# Picking a crystal from crystals of space group P3m1 by its band gap

In this example we had 14 crystals of space group P3m1 and wanted to find one with a band gap of 1.626 eV, within 0.100 eV. We calculated the band gap with revTPSS in VASP, one candidate at a time. All structures had been relaxed with PBE before we ran the calculations described here. To guide the search, we used the mean atomic mass, which was already known for all candidates. The table below gives it.

| candidate | mean atomic mass (u) |
|---|---|
| GaAl3N4 | 25.8 |
| WSiC2 | 59.0 |
| Co2Pd2Te2SeS | 87.1 |
| Mg3Cd3Se2S4 | 58.0 |
| CaAlCdSi2 | 47.1 |
| PdPtPbSb | 157.6 |
| SiC | 20.0 |
| Al2GaBN4 | 23.8 |
| Ni2Pd2Te2SeS | 87.1 |
| MgZn2Cd3Se2S4 | 64.9 |
| Ba2SO | 80.7 |
| Si5Ge | 35.5 |
| TiAlMo | 56.9 |
| MgZn2O3 | 33.8 |

Among crystals of space group P3m1, a higher mean atomic mass had mostly gone together with a smaller band gap in earlier results. This pattern helped us decide which candidate to try.

We began with Co2Pd2Te2SeS and obtained a band gap of 0.000 eV. The last value was too low, so we looked for a lower mean atomic mass. With 35.5 u, Si5Ge fit, and it gave 0.531 eV. The result was below the target. We therefore picked SiC, with a lower mean atomic mass of 20.0 u, and got 1.674 eV. The value lay within the tolerance, so this crystal was the one, and the search was complete after three runs.